### Screening of crystals of space group P-6m2 for a set elastic constant C11

This search looks among 9 crystals of space group P-6m2 for an elastic constant C11 of 67.2 GPa, within 10.0 GPa, calculating one candidate at a time with PET-OMat-S in UPET.

For the candidates, earlier calculations provide the volume per atom listed here.

```
candidate	volume per atom (Å³)
Co2AgPd	13.96
NbMo2CN2	10.55
CdNi6Hg2Pb3	18.26
Co2NiSiGe	12.39
MnGa2GeO6	11.47
Y2Mn2N3Cl3	18.06
Cr3W2N5	9.27
Y2MgSnS6	24.67
Ni7Sn4	14.79
```

Guiding the choice here is a trend from earlier results for crystals of space group P-6m2, in which a larger volume per atom mostly comes with a lower elastic constant C11.

The first candidate is NbMo2CN2, with an elastic constant C11 of 604.2 GPa.

Too high. Next comes Y2MgSnS6, whose volume per atom is larger at 24.67 Å³, and it gives 73.2 GPa.

With the target of 67.2 GPa met within the tolerance, this crystal is the one that was looked for.